Among 11 crystals of two elements, a crystal with a density of 6.473 g/cm³, within 0.200 g/cm³, was sought. Candidates were calculated one after another using LAK in VASP. Each candidate is listed below with its mean atomic mass, which was known before the search.

| candidate | structure | mean atomic mass (u) |
|---|---|---|
| TiCd | P4/nmm | 80.14 |
| GaAs | NiAs type | 72.32 |
| Hf4Al3 | P6/mmm | 113.56 |
| CeO2 | fluorite | 57.37 |
| InN | wurtzite | 64.41 |
| SiSn | I-4m2 | 73.40 |
| TaMo | P4/nmm | 138.45 |
| Ni3Si | Cu3Au type | 51.04 |
| TaAs2 | C2/m | 110.26 |
| RuAs2 | Pnnm | 83.64 |
| LuHf | WC type | 176.73 |

For crystals of two elements, earlier results indicated that density mostly rose with mean atomic mass, with a higher mean atomic mass giving a higher density. Candidates were chosen accordingly.

The search began with SiSn, whose density came out as 5.514 g/cm³.

The value was too low. The search moved to a higher mean atomic mass with RuAs2 (83.64 u), which gave 7.926 g/cm³.

A straight line through the last two results put the target at a mean atomic mass of about 77.47 u. Of the remaining candidates, TiCd came nearest, with 80.14 u, and it gave 6.632 g/cm³.

This crystal was accepted as the one sought, which ended the search.